A target effective hole mass for Ga8Se7S (P3m1) and the biaxial strain in the (0001) plane that yields it

This search concerns Ga8Se7S (P3m1). We want its effective hole mass to come to 0.33 mₑ, within 0.01 mₑ, by choosing the biaxial strain in the (0001) plane. Each setting is calculated with PBE+D3 in SIESTA. The structures used here come from an earlier relaxation with PBE+D3(BJ). Settings in between cannot be run. The allowed settings are -3.6, -2.4, -1.2 and 0 %.

We begin with -1.2 %. This gives 0.27 mₑ. The value is too low. To find the direction, we try 0 %. This gives 0.24 mₑ. A straight line through the last two runs reaches the target at about -3.6 %. The nearest available setting is -3.6 %. It gives 0.33 mₑ. This value is close enough to the target. No further runs are needed.